A search of crystals that contain germanium for a specified effective electron mass

We screen 16 crystals that contain germanium for an effective electron mass of 0.633 mₑ, allowing 0.020 mₑ, with sequential RPBE calculations in GPAW. All calculations use structures that we first relax with PBE.

We list the band gap of all candidates, taken from earlier calculations, in the table below.

```
candidate       structure  band gap (eV)
Mg2SiGeO6              R3           4.53
GeSnO3               Amm2           1.09
SiGe2SnO8             P-1           1.43
Li2In2SiGe3O12         P1           2.82
Ge8Te3Se3S2          Pmm2           0.33
Si5GeSnC5              R3           1.63
Si2GeSnO8              P1           3.06
Ge8Sn4Te8Se3S        P3m1           0.56
Si2GeSnO8            Pmmm           1.60
HfGeO4               Cmmm           1.57
Li2Ga2SiGe3O12         P1           3.20
Ge8Sn4Te8SeS3        P3m1           0.58
HfTiGe2O6            Pmm2           1.65
Li2Sc2SiGe3O12         P1           4.03
TiGeO4             Pmn2_1           1.62
Hf2SiGeO8            Immm           1.64
```

The choice follows a trend from earlier results: among crystals that contain germanium, a larger band gap mostly comes with a larger effective electron mass. The search begins with Hf2SiGeO8, which yields 0.396 mₑ. A larger band gap should raise the result, so we calculate Li2Sc2SiGe3O12, with 4.03 eV, and find 0.619 mₑ. This crystal fulfils the criterion, which concludes the search.